What strain along [001] under uniaxial stress brings the volume per atom of Si2Ge3Sn (Imm2) to 24.475 Å³? We accept anything within 0.007 Å³ and find it with GFN1-xTB calculations in tblite. The list of possible settings is short: -1, -0.5, 0, +0.5 and +1 %. Nothing outside that list can be run.

First we try 0 %. The result is 24.433 Å³. The result is too low. It helps to recall that stretching a crystal usually gives it more volume. Following that, we try +1 %, which gives 24.506 Å³. The linear estimate from the last two runs is about +0.58 %. We take +0.5 %, the nearest setting we have, which gives 24.470 Å³. That is within the tolerance, and the search stops after three runs.

To keep track, this is the full list of runs, in the order they were done.

| strain (%) | volume per atom (Å³) |
|---|---|
| 0 | 24.433 |
| 1 | 24.506 |
| 0.5 | 24.470 |